## Finding the strain along [110] under uniaxial stress at which ZnCu2GeSe4 (I-42m) reaches a target band gap

We determine at what strain along [110] under uniaxial stress the band gap of ZnCu2GeSe4 (I-42m) comes to 1.21 eV within a tolerance of 0.01 eV. The calculations are carried out with HISS+SOC in the unnamed code. Within the present set of calculations, the setting can take only the values 0, +1, +2 and +3 %, and values in between are not accessible.

A first calculation at +1 % gives a value of 1.29 eV. Because the value is too high and the direction of the change is not yet known, a second calculation is carried out at +2 %, giving 1.25 eV. The linear estimate from the last two runs places the target at roughly +3.0 %, so the next run is made at +3 %, the nearest setting available. It gives 1.21 eV. The target of 1.21 eV is thus met within the tolerance, which concludes the search.